**Screening of crystals of space group R-3m by maximum zone-centre phonon frequency without LO shift**

Goal: find among 12 crystals of space group R-3m one with a maximum zone-centre phonon frequency without LO shift of 255.77 cm⁻¹ within 20.00 cm⁻¹. Candidates are calculated one after another using r2SCAN+D3(BJ)-ATM in the unnamed code. Earlier calculations give the volume per atom for every candidate. These values are listed here.

| candidate | volume per atom (Å³) |
|---|---|
| CaCl2 | 27.48 |
| CdCl2 | 25.03 |
| ZrSn3S8 | 23.37 |
| MgCl2 | 22.27 |
| YCuO2 | 15.20 |
| ScBN2 | 8.30 |
| AlGaCu2O4 | 10.32 |
| Ba2CuO2F | 21.25 |
| YAgO2 | 16.37 |
| ZnCl2 | 21.25 |
| GaCuO2 | 10.82 |
| YAuO2 | 16.38 |

Guide for this search: among crystals of space group R-3m, those with a larger volume per atom mostly have a lower maximum zone-centre phonon frequency without LO shift. This comes from earlier results.

1. The first candidate is Ba2CuO2F. Its maximum zone-centre phonon frequency without LO shift comes out as 644.38 cm⁻¹.
2. That is too high. Next comes a crystal with a larger volume per atom: CaCl2, at 27.48 Å³. It gives 237.24 cm⁻¹.

This is the crystal the search was for. The search ends.